In this part I wanted to find out which of 12 films with (10-10) faces has a work function of 4.81 eV, within 0.07 eV. I calculated the work function for one candidate at a time with r2SCAN in VASP.

The following table shows the mean nearest-neighbour distance of the candidates, as known from earlier calculations.

| candidate | crystal structure | film | mean nearest-neighbour distance (Å) |
|---|---|---|---|
| BaMg2(10-10) | P6_3/mmc | 11.4 Å | 3.3113 |
| Mg2Sc(10-10) | P6_3/mmc | 11.1 Å | 3.1612 |
| PdIr5(10-10) | P-3m1 | 4.7 Å | 2.5798 |
| ScAgGe(10-10) | P-62m | 7.9 Å | 2.6804 |
| InAgO2(10-10) | R-3m | 5.7 Å | 2.0356 |
| ZrTi2N3(10-10) | P-3m1 | 10.6 Å | 2.0548 |
| Al5Mo(10-10) | P6_322 | 4.2 Å | 2.6230 |
| Cu3AuSn4(10-10) | P-3m1 | 10.8 Å | 2.5897 |
| Zr2TaC3(10-10) | P-3m1 | 11.2 Å | 2.1915 |
| Pb(10-10) | hcp | 9.0 Å | 3.3677 |
| PdTe(10-10) | NiAs type | 3.6 Å | 2.7091 |
| TaN(10-10) | P-62m | 12.0 Å | 2.0836 |

Since earlier results for films with (10-10) faces show that a larger mean nearest-neighbour distance mostly means a smaller work function, I used the mean nearest-neighbour distance to decide where to look next.

The first candidate I calculated was PdIr5(10-10), and its work function came out as 5.30 eV.

Since the result was above the target, I moved to a larger mean nearest-neighbour distance and tried PdTe(10-10) (2.7091 Å), which gave 4.84 eV.

So the answer is PdTe(10-10), with 4.84 eV. This took two runs.